The question is which of 11 crystals with the Heusler structure that contain tin has a lattice parameter a of 6.529 Å, within 0.040 Å. I calculate the lattice parameter a with PBE in VASP, one candidate at a time.

The mean atomic mass is already known for every candidate and is listed below.

| candidate | mean atomic mass (u) |
|---|---|
| Co2AgSn | 86.11 |
| LaAu2Sn | 162.89 |
| InAuSn2 | 137.30 |
| FeRu2Sn | 94.17 |
| Li2SnPb | 84.95 |
| In2NiSn | 101.76 |
| TiFe2Sn | 69.57 |
| NiAg2Sn | 98.29 |
| Li2MnSn | 46.88 |
| Ag2PdSn | 110.22 |
| CoRu2Sn | 94.95 |

I picked the candidate using earlier results for crystals with the Heusler structure that contain tin, where the lattice parameter a is mostly larger when the mean atomic mass is higher. First run: FeRu2Sn, giving 6.220 Å. Since the result is below the target, I picked a crystal with a higher mean atomic mass: Ag2PdSn, at 110.22 u. It gives 6.654 Å. From the last two runs, a straight line reaches the target at a mean atomic mass of about 105.60 u. I took In2NiSn (101.76 u), the nearest one left, and got 7.070 Å. This is against the rule of thumb: In2NiSn lies further from the target than before. Other factors besides mean atomic mass play a part, so I keep searching. Since the result is above the target, I picked a crystal with a lower mean atomic mass: CoRu2Sn, at 94.95 u. It gives 6.195 Å. That is too low, so the next candidate should have a higher mean atomic mass. I chose NiAg2Sn, whose mean atomic mass is 98.29 u. It gives 6.523 Å. That is within tolerance of the target, so this is the crystal the search was for.